One of 11 crystals of space group Pm is wanted whose effective electron mass is 0.298 mₑ within 0.005 mₑ. The effective electron mass comes from PBE+D3(BJ) runs in SIESTA, one crystal per run. The candidates and their band gaps, as obtained in earlier calculations:

| candidate | band gap (eV) |
|---|---|
| Al4As3P | 1.686 |
| Ga8As3P5 | 1.050 |
| AlGaIn2Se2S2 | 1.071 |
| Al3GaIn4Se4S4 | 1.156 |
| Zn5CdHg2S8 | 1.232 |
| Mg2ZnHgTe3Se | 0.561 |
| MgZn2CdO4 | 0.820 |
| Mg2Zn2Te3Se | 1.043 |
| Si2GeSn3N8 | 1.077 |
| Zn5Cd2HgS8 | 1.464 |
| AlGa3In4Se4S4 | 0.839 |

Guide for the choice: in earlier results for crystals of space group Pm, the effective electron mass was mostly larger where the band gap was larger.

MgZn2CdO4 comes first and gives 0.174 mₑ. Too low, so next comes a crystal with a larger band gap: Zn5Cd2HgS8, at 1.464 eV. It gives 0.155 mₑ. Against the rule of thumb, the value for Zn5Cd2HgS8 is further from the target. The band gap is clearly not the whole story. Since that is too low, Al4As3P, with a larger band gap of 1.686 eV, is next. Result: 0.295 mₑ. This crystal matches the target value 0.298 mₑ, so the search stops after three runs.